We look for the biaxial strain in the (001) plane that brings the mean nearest-neighbour distance of NaBr (rock salt) to 2.914 Å within 0.003 Å, using PBEsol in Quantum ESPRESSO 7.5. Only 0, +1.5, +3 and +4.5 % are available as settings for the runs.

The first run, at 0 %, gives 2.967 Å.

The run at the extreme setting returns a value above the target. This leaves settings on one side only, and the next candidate there is +1.5 %. It yields 2.949 Å.

The linear estimate from the last two runs points to about +4.4 %. We run at +4.5 %, the closest available setting, and obtain 2.916 Å.

We accept this result, since it falls within the tolerance around the target 2.914 Å. The search ends after three runs.